**On the pressure required for a given volume per atom in SrTi2PbO6 (P4/mmm)**

Using MACE and MACE-MPA-0, a series of runs was performed on SrTi2PbO6 (P4/mmm) to locate the pressure at which its volume per atom equals 11.359 Å³ within 0.060 Å³. Only the following settings can be computed: 0, 5, 10 and 20 GPa.

The search begins at 0 GPa, where the result is 12.432 Å³. The result up to this point is too high. Given that pressure lowers the volume per atom, the setting 5 GPa is taken next, and it gives 12.102 Å³. A straight line through the last two runs reaches the target at about 16.3 GPa. The nearest available setting, 20 GPa, gives 11.319 Å³. The result is within the tolerance, so no further runs are needed. The search required three runs in total.